## Finding the biaxial strain in the (0001) plane that gives Si3N4 (P6_3/m) a chosen density

The biaxial strain in the (0001) plane is varied for Si3N4 (P6_3/m). The aim is a density of 3.06 g/cm³, with a tolerance of 0.01 g/cm³. VASP computes each run with PBEsol. The available settings are 0, +1.2, +2.4 and +3.6 %. No others can be used.

First run: at 0 %, the value is 3.18 g/cm³. The value so far is too high. We know that stretching a crystal usually lowers its density. The next setting is therefore +2.4 %. It gives 3.06 g/cm³. This is within the tolerance. The search ends.